## Tuning the magnetocrystalline anisotropy per volume of MnNi (CsCl type) by biaxial strain in the (001) plane

Calculations with PBEsol in the unnamed code were used to determine at which biaxial strain in the (001) plane the magnetocrystalline anisotropy per volume of MnNi (CsCl type) came to -0.191 MJ/m³, within 0.030 MJ/m³. Runs could be performed only at -0.5, 0, +0.5 and +1 %.

The first value obtained, at 0 %, was 0.000 MJ/m³.

Too high a value had been obtained, and with only one run the direction was unclear. At +0.5 %, the second run gave 0.229 MJ/m³.

Drawing a straight line through the last two results placed the target near -0.42 %. The closest setting available was -0.5 %, and it gave -0.195 MJ/m³.

This met the target within the tolerance, which concluded the search.